The search varies the pressure until the band gap of Ca2ZrSnO6 (Fm-3m) matches 4.060 eV within 0.040 eV, using PBE in FLEUR. The crystal structures come from an earlier relaxation with a different method, PBEsol. Only the settings 0, 5, 10, 15 and 20 GPa are available for this search.

The initial setting is 0 GPa, and the result is 3.849 eV. The first result, from a setting at the end of the range, lies below the target. The remaining settings all lie on one side, and the search picks 10 GPa from them. This run returns 4.255 eV. A linear estimate from the last two runs puts the target near 5.2 GPa. The run at 5 GPa, the closest setting available, gives 4.063 eV. This lies within the tolerance, so the search stops here.

The table below lists every run described above, in the order of execution.

```
pressure (GPa)  band gap (eV)
0                       3.849
10                      4.255
5                       4.063
```